### Matching a target transverse speed of sound within a set of crystals of space group P2_1/c

Using MACE with MACE-MPA-0, we go through 9 crystals of space group P2_1/c, one at a time, to find a transverse speed of sound of 3.076 km/s within 0.040 km/s. The candidates and their mean atomic mass, which is known in advance, are as follows.

```
candidate,mean atomic mass (u)
HfO2,70.16
HfNbO4,55.90
PdPtSe4,102.90
TaVO4,49.31
TaIrO4,72.86
HfVO4,48.90
TaNbO4,56.31
TaFeO4,50.13
HfTaO4,70.57
```

Earlier results give us a hint for crystals of space group P2_1/c. Those whose mean atomic mass is higher mostly have a transverse speed of sound that is lower, so we pick candidates with that in mind.

For TaVO4, the first candidate, we obtain 3.617 km/s.

We need to come down, so we try a higher mean atomic mass: HfO2 at 70.16 u, which gives 3.050 km/s.

That meets the target of 3.076 km/s, and this crystal is the one we were after.